Using Quantum ESPRESSO with PBEsol, we search for the pressure at which the lattice parameter a of TiNb4VN6 (Pmm2) comes to 3.007 Å within 0.002 Å. Runs are only possible at the following settings: 0, 4, 8 and 12 GPa.

Our first run is at 12 GPa and gives 2.996 Å. It is well established that pressure usually shortens the lattice parameters. With the current value too low, the sensible next choice is 4 GPa, and it yields 3.018 Å. A linear estimate from the last two results puts the target near 8.0 GPa. We therefore run at 8 GPa, the closest available setting, and obtain 3.007 Å. This is close enough to the target of 3.007 Å, within the tolerance, and the search ends after three runs.